### Screening crystals of space group P3m1 by minimum direct gap

Of 10 crystals of space group P3m1, I want the one whose minimum direct gap is 1.556 eV, within 0.050 eV. Calculations with HSE06+D3(BJ) in VASP are done for one candidate at a time. All structures had first been relaxed using PBE.

Each candidate's mean atomic mass is already available and appears in the table below.

| candidate | mean atomic mass (u) |
|---|---|
| SiC | 20 |
| In3As2P | 88 |
| ZnCdHgSe3 | 103 |
| Zn2CdO3 | 49 |
| Mg3ZnHg2S6 | 61 |
| GaIn2AsP2 | 73 |
| BaGaGeH | 70 |
| Al2GaSb3 | 81 |
| Al3SbAsP | 51 |
| Mg3ZnHg2Se6 | 84 |

Among crystals of space group P3m1, the mean atomic mass and the minimum direct gap have mostly moved in opposite directions in earlier results: where the mean atomic mass is higher, the minimum direct gap is usually smaller. The search uses this as a guide.

1. The calculation for In3As2P, the first candidate, gives 0.485 eV.
2. Below target. The next choice is BaGaGeH, with a lower mean atomic mass of 70 u, giving 0.718 eV.
3. Since the value is too low, a lower mean atomic mass is needed. Zn2CdO3 has 49 u and gives 1.524 eV.

So this is the crystal that fits the target of 1.556 eV. The search ends after three runs.